The task is to find the biaxial strain in the (001) plane at which Ga2InP3 (Imm2) has a volume per atom of 22.435 Å³, within 0.050 Å³. Calculations with PBEsol, run in CP2K, provide the answer. The available runs cover -2, -1, 0, +1 and +2 % and nothing in between.

The search opens at +1 %, where the result is 22.198 Å³. It is known that stretching a crystal usually gives it more volume. With the current value too low, the search moves to +2 % and obtains 22.413 Å³. With the target reached within the tolerance, no further runs are needed. In total the search took two runs.